Search over pressure for a target mean nearest-neighbour distance in SiC (P6_3mc)

The aim is to find the pressure that brings the mean nearest-neighbour distance of SiC (P6_3mc) to 1.874 Å, within 0.001 Å. We answer this with PET-MAD-S 1.6 in UPET. The available settings are limited to 0, 2, 4 and 6 GPa.

The search begins at 6 GPa, which gives 1.869 Å. We know that pressure usually brings the atoms closer together. As the present value is too low, the search continues with 4 GPa and obtains 1.874 Å. This lies within the tolerance of the target, and the search ends here.